Exercise: matching an electron affinity within a set of films that contain oxygen

Suppose an electron affinity of 2.70 eV is required, within 0.10 eV. Which of 9 films that contain oxygen provides it? We calculate candidates one at a time, using VASP with BLYP. Structural relaxation was not part of these runs: it had been done before with r2SCAN.

For each candidate, the band gap from earlier calculations is listed here.

| candidate | crystal structure | film | band gap (eV) |
|---|---|---|---|
| Nb2O5(010) | Pmmn | 6.4 Å | 1.96 |
| KClO3(010) | P2_1/m | 11.2 Å | 5.32 |
| YNbO4(001) | P2/c | 10.5 Å | 3.53 |
| MgTaNbO6(100) | P-42_1m | 9.5 Å | 2.83 |
| CdO(11-20) | wurtzite | 7.3 Å | 0.73 |
| AgReO4(001) | I4_1/a | 8.5 Å | 1.95 |
| Sc2HfGeO7(010) | Cm | 13.2 Å | 3.85 |
| TaRhO4(110) | I4_1md | 9.5 Å | 0.47 |
| MgZnO2(11-20) | R3m | 8.1 Å | 1.94 |

For films that contain oxygen, a larger band gap mostly goes with a smaller electron affinity, as earlier results show. We use this to choose.

We begin with KClO3(010) and obtain 1.33 eV. As the value falls short of the target, the next candidate should have a smaller band gap. This is Sc2HfGeO7(010), at 3.85 eV, which gives 2.65 eV. Since this crystal meets the target, the search is complete after two runs.